The search covers 14 crystals of three elements. Target: a bulk modulus of 241 GPa, tolerance 5 GPa. Each candidate is calculated separately with rigid-ion Morse in LAMMPS. Volume per atom for each candidate, from earlier calculations:

```json
[
  {"candidate": "ZnCoO2", "structure": "P-4m2", "volume per atom (Å³)": 11.8},
  {"candidate": "GeSn3O8", "structure": "R-3", "volume per atom (Å³)": 10.5},
  {"candidate": "MgNiO2", "structure": "C2/m", "volume per atom (Å³)": 9.4},
  {"candidate": "ZrGe2O6", "structure": "P-31m", "volume per atom (Å³)": 10.4},
  {"candidate": "ScAl3O6", "structure": "R32", "volume per atom (Å³)": 9.3},
  {"candidate": "MgTiO3", "structure": "R-3", "volume per atom (Å³)": 10.6},
  {"candidate": "Mg3ZnO4", "structure": "R-3m", "volume per atom (Å³)": 9.4},
  {"candidate": "Mg2Co3O5", "structure": "Imm2", "volume per atom (Å³)": 12.1},
  {"candidate": "Mg4MnO5", "structure": "R-3m", "volume per atom (Å³)": 9.8},
  {"candidate": "Mg3ZnO4", "structure": "P3m1", "volume per atom (Å³)": 12.0},
  {"candidate": "SrZrO3", "structure": "Pnma", "volume per atom (Å³)": 14.0},
  {"candidate": "Mg2Ge3O8", "structure": "P6_3mc", "volume per atom (Å³)": 10.4},
  {"candidate": "ScAl3O6", "structure": "R-3", "volume per atom (Å³)": 9.2},
  {"candidate": "SnSiO4", "structure": "P6_3mc", "volume per atom (Å³)": 22.5}
]
```

Within crystals of three elements, earlier results link a larger volume per atom to a lower bulk modulus in most cases. The selection relies on this.

1. Candidate 1: ZrGe2O6. Result: 266 GPa.
2. Since the value exceeds the target, Mg3ZnO4 (P3m1) is chosen next for its larger volume per atom of 12.0 Å³. Result: 128 GPa.
3. By a linear estimate from the last two results, the target lies at a volume per atom near 10.7 Å³. MgTiO3, at 10.6 Å³, is the closest remaining candidate and gives 165 GPa.
4. Since the value falls short of the target, GeSn3O8 is chosen next for its smaller volume per atom of 10.5 Å³. Result: 244 GPa.

The target of 241 GPa is met by this crystal, and the search stops here.